I want to find which of the 9 crystals that contain antimony reaches a band gap of 1.4 eV, within 0.1 eV. To answer this I calculate one candidate at a time with WC in SIESTA.

I start from the mean atomic mass, which is available for all candidates:

```
candidate              mean atomic mass (u)
BaSbClO2 (Cmcm)                        65.3
SrBiSbO6 (P312)                        57.2
TaFeSb (half-Heusler)                 119.5
Ga5InSb3As3 (Cm)                       87.8
InAuPdSb (P3m1)                       135.0
ZnAlSbSe (R3m)                         73.3
TaNb3Ge4Sb2As2 (I4mm)                  95.3
Mg4In8SbAs3 (Cm)                       85.1
Al5Sb2P3 (R3m)                         47.1
```

Earlier results for crystals that contain antimony show that those with a higher mean atomic mass mostly have a smaller band gap. This relation guides the choice among the candidates.

1. I began with InAuPdSb. Its band gap comes out as 0.0 eV.
2. The value lies below the target, which points to a lower mean atomic mass. The next candidate is TaNb3Ge4Sb2As2, with 95.3 u, and it yields 0.0 eV.
3. That is too low, so the next candidate should have a lower mean atomic mass. I chose SrBiSbO6, whose mean atomic mass is 57.2 u. It gives 1.3 eV.

That matches the target of 1.4 eV, and the search ends after three runs.